The aim was a mean nearest-neighbour distance of 2.743 Å for Pd (fcc), within 0.002 Å, by adjusting the pressure. All runs were EAM calculations in LAMMPS 22 Jul 2025. The set-up only allows runs at 0, 2, 4, 6 and 8 GPa, so I can't check any intermediate values.

Starting at 0 GPa, I obtained 2.751 Å. So far the value had come out too high. As pressure usually brings the atoms closer together, the sensible next step was 4 GPa, and that run gave 2.733 Å. A linear estimate from the last two points puts the target at roughly 1.8 GPa, so the next run was at 2 GPa, the closest available setting, giving 2.742 Å. That falls within the tolerance, so no further runs were needed.